At which strain along [010] under uniaxial stress does the transverse strain of Mg2Al3GaO8 (Cm) come to 0.490 %, within 0.090 %? Calculations with PBEsol, performed in VASP 6.6.1, are used to answer this. Only the following settings can be evaluated: -2.4, -1.2, +1.2 and +2.4 %.

The search begins at +1.2 %, which gives −0.438 %.

The value so far is too low. Since a crystal that is stretched in one direction usually shrinks across it, the next run uses −1.2 %, which gives 0.455 %. The result is close enough to the target, and the search stops after two runs.